# The mean nearest-neighbour distance of ZnTe (zinc blende) and the biaxial strain in the (001) plane needed to reach a given value

For ZnTe (zinc blende), we look for the biaxial strain in the (001) plane that brings the mean nearest-neighbour distance to 2.689 Å, allowing a deviation of 0.001 Å, and we do so by running SevenNet-l3i5 calculations in SevenNet 0.13.0. Here the choice is limited: a run can be performed at -0.8, 0, +0.8 and +1.6 %, and at no other setting.

We begin at -0.8 %, where the calculation yields 2.673 Å. We know that stretching a crystal usually moves its atoms apart. With the current value too low, this points us toward 0 %, and the run there gives 2.678 Å. Fitting a straight line to the last two points, we expect the target at about +1.76 %, so the next run is at +1.6 %, the nearest available setting. It yields 2.689 Å. The result therefore lies close enough to the target of 2.689 Å, and we stop after three runs.

The table below collects all of the runs just described, listed in the order in which they were carried out.

\begin{tabular}{lr}
\hline
strain (\%) & mean nearest-neighbour distance (Å) \\
\hline
-0.8 & 2.673 \\
0 & 2.678 \\
1.6 & 2.689 \\
\hline
\end{tabular}